Tuning the density of Al8Cd2NiPt (P2/m) through the biaxial strain in the (001) plane

At which biaxial strain in the (001) plane does the density of Al8Cd2NiPt (P2/m) reach 5.239 g/cm³, within 0.006 g/cm³? Calculations with PBEsol in VASP should answer this. Only a fixed set of settings can be run here: -0.75, 0, +0.75 and +1.5 %.

Run one is at 0 % and yields 5.325 g/cm³.
We are too high at the moment. Since stretching a crystal usually lowers its density, +0.75 % is the sensible next step. It comes out at 5.286 g/cm³.
Drawing a straight line through the last two results gives roughly +1.65 %. The nearest setting we can use is +1.5 %, and it gives 5.243 g/cm³.
This meets the target, and we stop.